To identify which of 11 films with (11-20) faces has an ionisation energy of 9.93 eV, within 0.07 eV, candidates are calculated singly with rSCAN in GPAW. Structural relaxation preceded these calculations and was carried out with PBEsol.

The table lists the band gap of the candidates, as obtained in earlier calculations.

| candidate | crystal structure | film | band gap (eV) |
|---|---|---|---|
| ZnHgTeSe(11-20) | P3m1 | 4.3 Å | 2.3 |
| CuH(11-20) | wurtzite | 5.7 Å | 1.1 |
| GaAlN2(11-20) | R-3m | 8.8 Å | 0.7 |
| GeTe(11-20) | R3m | 10.4 Å | 0.6 |
| VInC2(11-20) | R3m | 10.2 Å | 0.4 |
| Ge(11-20) | P6_3/mmc | 4.0 Å, H-capped | 3.0 |
| CsNbF6(11-20) | R-3 | 4.0 Å | 6.2 |
| SiGe(11-20) | R-3m | 3.9 Å, H-capped | 2.4 |
| GaP(11-20) | wurtzite | 3.8 Å | 2.2 |
| Zn5Si5Te2C5S3(11-20) | – | 8 Å, Te at the surface | 0.8 |
| CuCl(11-20) | wurtzite | 9.3 Å | 1.7 |

Earlier results for films with (11-20) faces show that a larger band gap mostly comes with a higher ionisation energy. This trend guides the choice of candidates. First, SiGe(11-20) is calculated. Its ionisation energy is 5.21 eV. The value lies below the target, so CsNbF6(11-20), whose band gap is larger at 6.2 eV, is calculated next. It gives 9.95 eV. The result agrees with the target of 9.93 eV within the tolerance. The search ends with this crystal.